Which of 15 crystals that contain iron has a mean nearest-neighbour distance of 2.24 Å, within 0.02 Å? We calculate the mean nearest-neighbour distance candidate by candidate with PET-OMat-S in UPET. Each candidate comes with a known mean atomic mass, as listed here:

```
candidate                  mean atomic mass (u)
Fe7NiB4 (Amm2)                             41.1
PrFeS3 (cubic perovskite)                  58.6
Fe2CoNi2 (R3m)                             57.6
FeCo (Cmmm)                                57.4
Ta4Fe2IrOs (R-3m)                         152.2
FeSi (zinc blende)                         42.0
Fe2Co2NiPd (P3m1)                          65.8
Be2Fe (P6_3/mmc)                           24.6
FeCoAgPb (F-43m)                          107.5
Fe6SiGe2 (P-62m)                           56.5
Cr3Fe3Ge2 (Amm2)                           58.6
Al2FeRh (Heusler)                          53.2
FeCo (Imma)                                57.4
ZrFe2Sn2 (I4/mmm)                          88.1
FeCo5 (P2/m)                               58.4
```

For crystals that contain iron, earlier results link a higher mean atomic mass with a larger mean nearest-neighbour distance in most cases. The next choice relies on this. For Ta4Fe2IrOs, the first candidate, we obtain a mean nearest-neighbour distance of 2.71 Å. To lower the result, we pick Fe2Co2NiPd, whose mean atomic mass is lower at 65.8 u. The calculation gives 2.49 Å. Since the result is too high, we go to a lower mean atomic mass: Fe7NiB4, at 41.1 u, gives 2.14 Å. A linear estimate from the last two results places the target near a mean atomic mass of 48.2 u. We take Al2FeRh, the closest remaining candidate at 53.2 u, and obtain 2.54 Å. A straight line through the two latest results points to a mean atomic mass near 44.1 u. Of the candidates left, FeSi (42.0 u) fits best. It gives 2.23 Å. This crystal is the one the search looks for, and the search ends after five runs.